Calculations with AM05 in Elk 10.4.9 are made for one candidate at a time to find which of 11 crystals that contain titanium has a Fermi velocity of 1.703 ×10⁵ m/s to within 0.200 ×10⁵ m/s. Prior to these calculations, all structures had been relaxed with PBEsol.

The known mean atomic mass of each candidate is listed below.

```
candidate	mean atomic mass (u)
TiC (rock salt)	30
TiTaCN (P3m1)	64
TiWN2 (P-6m2)	65
Ti2ZnPt (P4/mmm)	89
TiW (P4/mmm)	116
TiNi (CsCl type)	53
Ti2CuAg (P4mm)	67
TiNbC2 (P4/mmm)	41
HfTiN2 (P4/mmm)	64
TiAu2 (I4/mmm)	147
TiN (rock salt)	31
```

Earlier results for crystals that contain titanium show that those with a higher mean atomic mass mostly have a lower Fermi velocity. This guides the choice of candidates. Starting with HfTiN2, the calculated Fermi velocity is 7.522 ×10⁵ m/s. The value exceeds the target. Next is TiW, which has a higher mean atomic mass (116 u). Result: 3.702 ×10⁵ m/s. A straight line through the two latest points meets the target near a mean atomic mass of 143 u, so TiAu2 (147 u) is chosen. Result: 1.636 ×10⁵ m/s. That matches the target of 1.703 ×10⁵ m/s, so this crystal is the one sought. The search is complete after three runs.